### A screen of crystals with the half-Heusler structure for a target elastic constant C12

Candidates are calculated one after another until one has an elastic constant C12 of 53.4 GPa, within 4.0 GPa. The pool holds 13 crystals with the half-Heusler structure. The method is PBEsol in the unnamed plane-wave code. Earlier calculations provide the volume per atom for all candidates. The table gives them.

| candidate | volume per atom (Å³) |
|---|---|
| AlCuAg | 16.52 |
| LaPtBi | 26.97 |
| VPtSi | 15.27 |
| NbNiSi | 14.75 |
| YPtSn | 23.59 |
| InNiSn | 19.28 |
| YNiBi | 21.75 |
| VFeBi | 16.74 |
| InCuSn | 21.03 |
| TaIrGe | 17.66 |
| MgZnSn | 21.44 |
| HfRhBi | 21.26 |
| YPtBi | 24.50 |

The choice of candidate follows a rule for crystals with the half-Heusler structure. In earlier results, a larger volume per atom mostly came with a lower elastic constant C12. The calculation for VFeBi comes first. Its elastic constant C12 is 101.3 GPa. The value is too high. The search moves to a larger volume per atom. For InCuSn, with 21.03 Å³, the result is 52.5 GPa. The crystal matches the target within the tolerance. No further candidates are needed.